A search over the pressure for a wanted minimum direct gap of H4C5 (P2_1/c)

The aim of this experiment is to find the pressure at which H4C5 (P2_1/c) has a minimum direct gap of 3.231 eV, with a tolerance of 0.007 eV. The runs use r2SCAN+D3(BJ) in the unnamed code. Within this protocol, a run can be made at each of 0, 0.5, 1 and 1.5 GPa, and at no setting outside this list.

At 0 GPa, the starting point, the calculation gives 3.335 eV. The value obtained at the extreme setting used first is too high. This leaves only the settings on one side to be examined, beginning with 0.5 GPa, for which the calculation gives 3.280 eV. From the last two results a linear estimate of 0.95 GPa follows. The nearest available setting to this is 1 GPa, which gives 3.234 eV. The result lies close enough to the target of 3.231 eV, and the search stops after three runs.